ZnO (zinc blende): the biaxial strain in the (111) plane needed for a target volume per atom

Target: a volume per atom of 12.15 Å³, within 0.04 Å³, for ZnO (zinc blende). Setting varied: biaxial strain in the (111) plane. Method: PBEsol in VASP 6.6.1. The accessible settings are limited to 0, +1.5, +3 and +4.5 %.

The search starts at +4.5 %, which gives 12.45 Å³. The value so far is too high. Since stretching a crystal usually gives it more volume, the next run uses +3 %, which gives 12.24 Å³. The last step went the right way but not far enough. The next run, further on at +1.5 %, gives 12.04 Å³. Between +1.5 % and +3 % the result crosses 12.15 Å³, yet neither setting falls within tolerance. The nearer of the two is +3 %, giving 12.24 Å³. Interpolating linearly between them gives about +2.3 % for the target.